### Biaxial strain in the (001) plane and the Fermi velocity of NiS (rock salt)

Target: a Fermi velocity of 6.36 ×10⁵ m/s for NiS (rock salt), within 0.01 ×10⁵ m/s. Variable: biaxial strain in the (001) plane. Method: revPBE in SIESTA 5.4.2. Runs can be made only at -1, -0.5, 0, +0.5 and +1 %. Settings in between cannot be run.

Start at +1 %. Result: 6.24 ×10⁵ m/s. A value that is too low at an end setting leaves one direction open. The search takes that direction. +0.5 % gives 6.30 ×10⁵ m/s.

From the last two runs, a straight line puts the target at about 0.00 %. At 0 % the value is 6.36 ×10⁵ m/s. That meets the tolerance, and the search stops after three runs.